For BN (zinc blende), we seek the biaxial strain in the (001) plane at which the in-plane stress comes to 9.546 GPa within 2.000 GPa, using GFN1-xTB calculations in tblite 0.8.0. Calculations are available only at -2, -1, +1 and +2 %, so the answer must be chosen from these settings.

In the first run, at -2 %, the value obtained is -18.078 GPa. The value so far is too low. Since more stretching needs more tensile stress, the next run uses -1 %, which gives -8.723 GPa. The last two points, joined by a straight line, meet the target at roughly +1.0 %. The closest available setting is +1 %, with a result of 8.167 GPa. With this result inside the tolerance, the search stops.